Determination of the biaxial strain in the (10-10) plane at which InGaZnO4 (R3m) attains a target strain normal to the plane

Calculations with PBEsol in VASP were used to find the biaxial strain in the (10-10) plane that brings the strain normal to the plane of InGaZnO4 (R3m) to -0.58 % within 0.10 %. Within this data set, the setting takes the values -1, -0.5, +0.5 and +1 % only.

Starting at -0.5 %, the calculation gives 0.53 %. Because a crystal that is stretched in a plane usually gets thinner across it and the present value is too high, setting +1 % was taken next. It gave -1.05 %. A straight line through the last two runs reaches the target at about +0.55 %. The nearest available setting is +0.5 %, which gives -0.52 %. The deviation from the target of -0.58 % is within the tolerance, and the search ends after three runs.